### A search among crystals of three elements for a given maximum zone-centre phonon frequency without LO shift

Goal: find, among 15 crystals of three elements, a crystal whose maximum zone-centre phonon frequency without LO shift is within 20 cm⁻¹ of 415 cm⁻¹. The maximum zone-centre phonon frequency without LO shift of each candidate is calculated separately with PBE in GPAW.

The mean atomic mass of each candidate, known beforehand, is listed here.

```
candidate  structure  mean atomic mass (u)
InAuTe2         P3m1                141.75
GeSnS2            Cm                 63.86
AlBSb2         P-4m2                 70.33
Ga2In3As5         Cm                 85.85
BaCaSi4        P-3m1                 48.29
Li2MgPb      Heusler                 61.35
Li2HCl        P4/mbm                 12.58
AlNi2Mo      Heusler                 60.08
Al4CuRu         I422                 45.42
MgCd2O3        P-3m1                 49.52
InBP2          P-4m2                 46.89
Li2AlPd        F-43m                 36.82
Mg2CuGe        F-43m                 46.20
ScAlN2          R-3m                 24.99
ScTaO4         P-4m2                 48.32
```

Among crystals of three elements, a higher mean atomic mass has mostly gone with a lower maximum zone-centre phonon frequency without LO shift in earlier results, and the search uses this as a guide.

1. The search begins with Li2MgPb, which gives 307 cm⁻¹.
2. Since the value is below the target, the next candidate has a lower mean atomic mass: Al4CuRu at 45.42 u, giving 355 cm⁻¹.
3. The last two results, on a straight line, place the target near a mean atomic mass of 25.51 u. We take ScAlN2, the closest of the rest at 24.99 u, and obtain 668 cm⁻¹.
4. From a straight line through the last two points, the target lies at a mean atomic mass of about 41.50 u, so Li2AlPd, the nearest remaining candidate at 36.82 u, is next and gives 425 cm⁻¹.

The search ends with Li2AlPd, whose value of 425 cm⁻¹ is within tolerance.